**Pressure as a control on the volume per atom of Cs2SiF6 (Fm-3m)**

Calculations with PBEsol in Quantum ESPRESSO 7.5 are used to determine the pressure at which Cs2SiF6 (Fm-3m) has a volume per atom of 19.3 Å³, to within 0.2 Å³. It should be kept in mind that the calculations were restricted to 0, 2.5, 5 and 10 GPa.

The first run, at 2.5 GPa, gives 17.3 Å³. The current value is too low, and the physics offers a clear guide here: pressure lowers the volume per atom. Following this, the search turns to 0 GPa, where the value is 19.2 Å³. With the result now inside the tolerance, the search ends. It required two runs in all.